The question is at which biaxial strain in the (10-10) plane the density of GaCuO2 (R-3m) reaches 6.211 g/cm³, within 0.006 g/cm³. Calculations with HSE06 in the unnamed plane-wave code answer it. No settings other than -0.5, 0, +0.5 and +1 % were accessible to the calculations.

The initial run at 0 % yields 6.247 g/cm³.

Since stretching a crystal usually lowers its density and the present value is too high, +1 % is the natural next setting. It yields 6.169 g/cm³.

A linear estimate from the last two runs puts the target near +0.46 %. The closest setting available is +0.5 %, which gives 6.208 g/cm³.

This falls within the tolerance, which concludes the search.